Which crystal fits? A target formation energy among crystals of space group I-4

Which of 13 crystals of space group I-4 has a formation energy of -0.53 eV/atom, within 0.10 eV/atom? We calculate the formation energy for one candidate at a time. Each run uses PBE in GPAW.

The volume per atom of each candidate was calculated earlier. The next table gives these values.

```
candidate,volume per atom (Å³)
Ga2CdTe4,33.51
HfTiGe2O8,10.24
In2HgSe4,30.37
Cr2AgBiO8,12.95
BaFeSnTe4,38.30
Zn2SiGeAs4,22.85
Hf2ZnGeP4,23.66
Ga2CdS4,23.72
ZrHfTi2O8,10.91
Cu2HgSiTe4,28.91
Cu2SnPbSe4,27.62
MgZnGaCuS4,20.51
LuYV2O8,11.86
```

The choice is guided by earlier results for crystals of space group I-4. In those, the volume per atom and the formation energy mostly increase together. A larger volume per atom therefore points to a higher formation energy.

LuYV2O8 is calculated first. Its formation energy is -2.93 eV/atom.

The result is below the target. The next candidate should have a larger volume per atom. We take Ga2CdTe4, whose volume per atom is 33.51 Å³. It gives -0.39 eV/atom.

By a straight line through the last two results, we need a volume per atom of about 32.32 Å³. In2HgSe4 has 30.37 Å³, the nearest value left. Its result is -0.48 eV/atom.

The result is close enough to the target. This crystal is the answer.